Target: a density of states near the Fermi level of 0.8 states/eV per atom, within 0.1 states/eV per atom. Candidates: 10 crystals of space group P6/mmm that contain gold. Each is calculated with r2SCAN in the unnamed plane-wave code, one at a time.

The following table gives the volume per atom of every candidate. The values come from earlier calculations.

```
candidate,volume per atom (Å³)
NaAu2,19.023
NbAu2,17.211
Ni3AuSn2,16.622
CsAu2,33.220
In2Ni3Au,16.603
BaAu5,22.249
RbAu5,21.995
SrGa2Au3,20.639
KAu2,27.921
ThAu2,22.826
```

For crystals of space group P6/mmm that contain gold, a larger volume per atom mostly goes with a lower density of states near the Fermi level. The choice of candidate follows this.

The search begins with BaAu5. The calculated density of states near the Fermi level is 0.5 states/eV per atom. To bring the value up, a crystal with a smaller volume per atom is chosen. This is In2Ni3Au (16.603 Å³), which gives 0.8 states/eV per atom. The result for In2Ni3Au, 0.8 states/eV per atom, lies within tolerance of the target. The search ends here.